Looking through crystals that contain niobium for a suitable maximum zone-centre phonon frequency without LO shift

The task is to find which of 13 crystals that contain niobium comes to a maximum zone-centre phonon frequency without LO shift of 713.0 cm⁻¹, allowing 20.0 cm⁻¹. The candidates are calculated with PET-OMat-S in UPET, one at a time.

From previous calculations, the bulk modulus is known for all of the candidates. These values are collected in the table.

```
candidate	bulk modulus (GPa)
TaNbV2N4 (Pm)	329.9
Nb2CoCu (Pm)	180.6
Nb2VSn (Ama2)	140.4
Ta2Nb2CN3 (P4/mmm)	297.2
ScNbGe2Te2 (P4mm)	78.5
LuNbMo4 (F-43m)	185.9
Ta2NbN3 (Pmm2)	299.9
HfNbSi2 (Pmmm)	142.3
Nb2VCN2 (Amm2)	304.3
HfNbC2 (P4/mmm)	257.8
TaNb4C2N3 (P-6m2)	293.7
HfNb3CN3 (Amm2)	259.9
Zr4NbN5 (Immm)	249.2
```

Among crystals that contain niobium, a higher bulk modulus has mostly been found together with a higher maximum zone-centre phonon frequency without LO shift in earlier results, so this helped decide which candidate to try next.

For the first candidate, Nb2VCN2, the calculated maximum zone-centre phonon frequency without LO shift is 631.2 cm⁻¹. Since the result is below the target, a crystal with a higher bulk modulus is chosen next. This is TaNbV2N4, whose bulk modulus is 329.9 GPa, and it gives 708.0 cm⁻¹. Since this lies within the tolerance, this crystal is the one being searched for.